Cs2SnPbBr6 (Fm-3m): volume per atom against share of Br replaced by Cl

At which share of Br replaced by Cl does the volume per atom of Cs2SnPbBr6 (Fm-3m) reach 37.68 Å³, within 0.30 Å³? Calculations with PBEsol in GPAW answer this. The runs are limited to 0, 33.3, 66.7, 83.3 and 100 %.

A run at 83.3 % comes first. It gives 35.29 Å³. This is too low. One run does not show which way to go. A second run at 66.7 % gives 35.94 Å³. By a linear estimate, the target lies at about 22 %. The next run is at 33.3 %, the nearest available setting. It yields 37.61 Å³. This is within the tolerance of the target, 37.68 Å³. The search ends here, after three runs.